Selecting one of the crystals of four elements by its band gap

The aim is to find, among 12 crystals of four elements, one with a band gap of 1.53 eV ± 0.10 eV. Candidates are calculated one by one with PBE in VASP.

Earlier calculations provide the formation energy for all candidates. They are listed here.

```
candidate,structure,formation energy (eV/atom)
Nb3As3I2Br,Cm,-0.2933
ZrHf2Cr2N5,I4/mmm,-1.2038
K2Sr8Si3S5,Fmm2,-0.9826
AlGa2In2N5,C222,-0.3718
Zn4GeSn3O12,Cm,-1.3856
Ga4SbAsP2,Amm2,-0.2825
Ga7InAs3P5,Cm,-0.3605
LaLu2YO6,P-3m1,-3.4811
Zn2SnAsP,P4mm,0.0185
NaAgPdH4,P4/nmm,-0.0263
LiAlW2O8,P2,-2.3539
HfTiGe2O8,C222,-2.4054
```

Earlier results for crystals of four elements show that those with a higher formation energy mostly have a smaller band gap. This guides the choice.

The search begins with K2Sr8Si3S5. The calculated band gap is 0.00 eV. This is too low. A crystal with a lower formation energy is next: LiAlW2O8, with −2.3539 eV/atom. It gives 3.03 eV. A linear estimate from the last two results gives a formation energy of about −1.6750 eV/atom. The closest remaining candidate is Zn4GeSn3O12 (−1.3856 eV/atom), which gives 1.54 eV. This crystal matches the target. No further candidates are needed.